**Strain along [001] under uniaxial stress required for a given uniaxial stress in TiN (rock salt)**

Target: uniaxial stress of TiN (rock salt) equal to -5.882 GPa, within 1.000 GPa. The strain along [001] under uniaxial stress needed is found from PBEsol calculations in VASP. Calculations can be carried out at -2, -1, +1 and +2 % and at no other settings.

At -2 %, -13.855 GPa is obtained. Result so far: too low. It is known that more stretching needs more tensile stress. Accordingly, -1 % was run next and gave -6.574 GPa. The result lies within the tolerance of the target, so the search was ended after two runs.